The aim is to find the pressure at which RuO2 (rutile) has a volume per atom of 10.28 Å³ to within 0.03 Å³. Each run is a GFN1-xTB calculation in tblite. Calculations are available only at 0, 1.5, 3 and 6 GPa.

The first run, at 0 GPa, gives 10.56 Å³.

The value so far is too high. Since pressure lowers the volume per atom, the next run uses 3 GPa, which gives 10.39 Å³.

A linear estimate from the last two points gives about 4.9 GPa. The closest setting available, 6 GPa, gives 10.22 Å³.

No setting meets the target. Adjacent settings 3 GPa and 6 GPa give results on either side of 10.28 Å³, neither within the tolerance. With 10.22 Å³, 6 GPa is the closer of the two. A linear estimate between them places the target at about 4.9 GPa.

The runs, in the order in which they were made:

```
pressure (GPa)  volume per atom (Å³)
0                              10.56
3                              10.39
6                              10.22
```